**Which of the crystals of space group R-3m reaches the wanted density?**

The goal is a density of 10.2 g/cm³, within 0.3 g/cm³, among 11 crystals of space group R-3m. We calculate candidates one by one with PBEsol in VASP 6.6.1. The following table gives the mean atomic mass, known in advance, for each candidate.

| candidate | mean atomic mass (u) |
|---|---|
| Y6ScInN8 | 50.33 |
| Sb3As | 110.05 |
| MnNi2Pt | 91.85 |
| CoMo | 77.44 |
| ScAl2CNO | 23.49 |
| Co3Cu | 60.09 |
| TiAl3Co3W | 61.18 |
| TiNbH4 | 24.13 |
| Hf4MoN5 | 87.99 |
| Ti4WC5 | 43.54 |
| MgZn3O4 | 35.56 |

The choice of candidates follows earlier results for crystals of space group R-3m, in which those with a higher mean atomic mass mostly show a higher density.

We begin with ScAl2CNO and obtain a density of 3.5 g/cm³.

The value falls short, and Hf4MoN5 (mean atomic mass 87.99 u, which is higher) comes next, giving 13.3 g/cm³.

Fitting a straight line to the last two results gives about 67.59 u for the mean atomic mass. The closest candidate left is TiAl3Co3W (61.18 u), which yields 7.9 g/cm³.

A straight line through the last two results puts the target at a mean atomic mass of about 72.60 u. Of the crystals left, CoMo comes nearest, with 77.44 u. It gives 10.0 g/cm³.

That makes this crystal the one we want, and we stop here.